The goal is the strain along [010] under uniaxial stress that brings the transverse strain of LiZnSb (P6_3mc) to −0.338 %, with a tolerance of 0.070 %. The runs use LDA in GPAW. The search is limited to the settings -2.4, -1.2, +1.2 and +2.4 %.

A first run at −2.4 % returns 0.684 %. Because a crystal that is stretched in one direction usually shrinks across it, a result that is too high points to −1.2 % as the next setting. That run gives 0.336 %.

A linear estimate from the last two runs puts the target near +1.1 %. We run at +1.2 %, the closest available setting, and obtain −0.327 %. The target of −0.338 % is met within the tolerance, so no further run is needed.